Task: among 11 crystals that contain boron, locate one whose minimum direct gap lies within 0.1 eV of 2.9 eV. Each candidate gets its own r2SCAN calculation in the unnamed plane-wave code.

Earlier calculations supply the volume per atom of the candidates. They appear in the following table.

| candidate | volume per atom (Å³) |
|---|---|
| Al4GaB7N12 (P3m1) | 7.829 |
| K2InBO4 (F-43m) | 15.868 |
| CuBS2 (I-42d) | 14.058 |
| BSb (wurtzite) | 18.029 |
| AgSnBO4 (I-4) | 13.350 |
| AlIn2BN4 (I-4) | 11.152 |
| AlInBP3 (Cm) | 18.665 |
| RbBe2BO3F2 (R32) | 12.496 |
| Al2InBN4 (P-42m) | 10.246 |
| B2SbAs (Pmm2) | 15.834 |
| AgGeBO4 (I-4) | 11.926 |

Among crystals that contain boron, a larger volume per atom mostly goes with a smaller minimum direct gap, according to earlier results. The search uses this to pick candidates. We start with AlInBP3 and get 1.0 eV. Too low. We pick CuBS2 with a smaller volume per atom of 14.058 Å³ and obtain 2.0 eV. Linear estimate: a volume per atom of about 9.912 Å³. Nearest remaining candidate: Al2InBN4 (10.246 Å³). Result: 2.5 eV. We need a higher value and turn to Al4GaB7N12, with a smaller volume per atom of 7.829 Å³. It returns 3.4 eV. The search stops here after four runs. The results so far and the search rule put the wanted volume per atom between 7.829 Å³ and 10.246 Å³, but none of the untried candidates falls in that range. The closest result is 2.5 eV for Al2InBN4.